## Finding the biaxial strain in the (0001) plane that gives Al3GaInN5 (R3m) a target strain normal to the plane

The question here is at which biaxial strain in the (0001) plane the strain normal to the plane of Al3GaInN5 (R3m) reaches -0.439 %, within 0.080 %, and we answer it with MACE-MPA-0 calculations in MACE. Only the settings -2, -1, +1 and +2 % are available for runs, so the search is limited to these.

The first run, at -2 %, gives 0.853 %. Our current value is too high. Physics points the way here: a crystal that is stretched in a plane usually gets thinner across it. Following that, we moved to +1 % and obtained -0.419 %. The result is within the tolerance, which completes the search after two runs.